Here we search for the strain along [010] under uniaxial stress that gives Zr3Hf2VN6 (C2) a uniaxial stress of -4.59 GPa, with a tolerance of 1.00 GPa, by running r2SCAN calculations in the unnamed code. Runs are available at -3, -1.5, +1.5 and +3 % and at no other settings.

Our starting point is +3 %, which gives 9.45 GPa. The value so far is too high. We know that more stretching needs more tensile stress, so the next setting to try is +1.5 %. It gives 4.75 GPa. A linear estimate from the last two runs points to about -1.5 %. The nearest setting available is -1.5 %, and there the result is -5.17 GPa. This lies within the tolerance, so we are done.